To find which of 8 crystals that contain selenium reaches a formation energy of -1.035 eV/atom to within 0.030 eV/atom, candidates were calculated in turn using r2SCAN as implemented in VASP 6.6.1. The table below gives the known mean atomic mass of every candidate.

```
candidate    structure  mean atomic mass (u)
Sb4Se3            R-3m                   103
CdSe         rock salt                    96
Zn3Cd5Se4S4         Cm                    75
Sn4Se7S             C2                    88
Li2AlGaSe4          Pc                    53
KAg3Se2           C2/m                    87
LiSbSe2           R-3m                    72
Cd4Te3Se        P4/mmm                   114
```

In earlier results for crystals that contain selenium, the mean atomic mass and the formation energy mostly rise together, and this relation guided which candidate came next.

1. For KAg3Se2, the first crystal calculated, the formation energy is -0.511 eV/atom.
2. This is too high, so a crystal with a lower mean atomic mass is taken next: Li2AlGaSe4, with a mean atomic mass of 53 u. It gives -1.173 eV/atom.
3. This is too low, so a crystal with a higher mean atomic mass is taken next: LiSbSe2, with a mean atomic mass of 72 u. It gives -0.712 eV/atom.

The search ended without a match. Taken together, the results and the rule that guided the search place the sought crystal at a mean atomic mass between 53 u and 72 u, yet none of the remaining candidates falls within that interval. The closest value obtained was that of Li2AlGaSe4, at -1.173 eV/atom.